Among 12 crystals of space group C2, we are looking for one whose minimum direct gap is 2.5 eV, to within 0.1 eV. Each candidate is calculated in turn with AM05 in Quantum ESPRESSO 7.5. The structures used here come from an earlier relaxation with PBEsol.

The mean atomic mass of the candidates is already available and is listed here.

```
candidate  mean atomic mass (u)
Si3GeO8                      24
Zr2HfO6                      51
Si2SnO6                      30
LiV2BiO7                     39
Sn2CO6                       38
GePb2O6                      65
Si2GeO6                      25
Hf2GeO6                      58
Ti2GeO6                      29
TiSi2O6                      22
GeC3O8                       20
Si2CO6                       18
```

For crystals of space group C2, earlier results point to an opposite trend: a higher mean atomic mass mostly means a smaller minimum direct gap. That trend guides our choice. Our first calculation is for GePb2O6, with a result of 0.4 eV. The result is below the target. We therefore move to a lower mean atomic mass and try LiV2BiO7 (39 u), which gives 2.5 eV. LiV2BiO7 comes out at 2.5 eV, which meets the target, so we can stop here after two runs.